Which biaxial strain in the (0001) plane brings the volume per atom of NbMoSe3S (P3m1) to 20.311 Å³ within 0.020 Å³? Runs with rev-vdW-DF2 in VASP 6.6.1 answer this. The available settings are -0.5, 0, +0.5 and +1 %. No other settings can be run.

At 0 %, the first run gives 20.482 Å³. The value so far is too high. Since stretching a crystal usually gives it more volume, the next setting is -0.5 %. It gives 20.317 Å³. That is close enough to 20.311 Å³. The search stops after two runs.